### On the pressure required for a given volume per atom of NiAgAsBr (R3m)

At which pressure does the volume per atom of NiAgAsBr (R3m) come to 19.7 Å³, within 0.1 Å³? Calculations with PBE, carried out in VASP 6.6.1, are used to answer this. A run may be performed at each of the settings 0, 1.5, 3, 4.5 and 6 GPa, but at no other setting.

The initial calculation at 0 GPa yields 20.3 Å³. The result so far is too high, and since pressure lowers the volume per atom, the setting 1.5 GPa is the appropriate next step. It gives 19.7 Å³. The target is thus met within the tolerance, and the search concludes after two runs.